This search goes through 8 films that contain germanium to find one with a minimum direct gap of 1.484 eV, within 0.040 eV. The minimum direct gap is calculated for one candidate at a time, using PBEsol in the unnamed plane-wave code. Earlier calculations give the mean nearest-neighbour distance for each candidate:

```
candidate,crystal structure,film,mean nearest-neighbour distance (Å)
GeN2(001),Pa-3,4.7 Å,1.6048
Hg5Ge3Pb2S5(11-20),–,"9 Å, Pb at the surface",2.5413
GeO2(0001),P3_221,15.2 Å,1.7472
GeSnTe2(11-20),R3m,10.7 Å,2.8107
Zn2GeSnAs4(100),I-4,11.5 Å,2.4472
Si5Ge4C(11-20),R3m,3.8 Å,2.1939
SiGe2Pb(11-20),P3m1,4.2 Å,2.4396
GeSnSeS(11-20),R3m,6.0 Å,2.4795
```

For films that contain germanium, earlier results suggest that the mean nearest-neighbour distance and the minimum direct gap tend to move in opposite directions: a larger mean nearest-neighbour distance mostly means a smaller minimum direct gap. That guides which candidate to try.

We start with SiGe2Pb(11-20), which gives 0.429 eV.

Too low, so the next candidate should have a smaller mean nearest-neighbour distance. We take Si5Ge4C(11-20) (2.1939 Å) and get 0.669 eV.

That is too low. The next candidate, GeO2(0001), has a smaller mean nearest-neighbour distance (1.7472 Å) and gives 3.513 eV.

The search ends here. From the numbers so far and the rule guiding the search, the crystal we want needs a mean nearest-neighbour distance somewhere between 1.7472 Å and 2.1939 Å. None of the candidates still untested falls in that range, so we are stopping. The best we saw was Si5Ge4C(11-20), with 0.669 eV.